On the pressure required for a given density in Ti2SiGe (Pmmm)

The aim is to find the pressure at which Ti2SiGe (Pmmm) has a density of 6.3 g/cm³, to within 0.1 g/cm³. Calculations were carried out with LDA in the unnamed code. The available settings are limited to 0, 5, 10 and 20 GPa.

The value obtained at 0 GPa, the starting point, is 5.7 g/cm³. So far the value is too low. It is known that pressure raises the density. The search therefore continues with 10 GPa, and the result is 6.0 g/cm³. From a linear estimate based on the last two runs, about 20.0 GPa is expected to give the target. The calculation is therefore run at 20 GPa and returns 6.3 g/cm³. This value meets the target within the tolerance, and the search is therefore complete.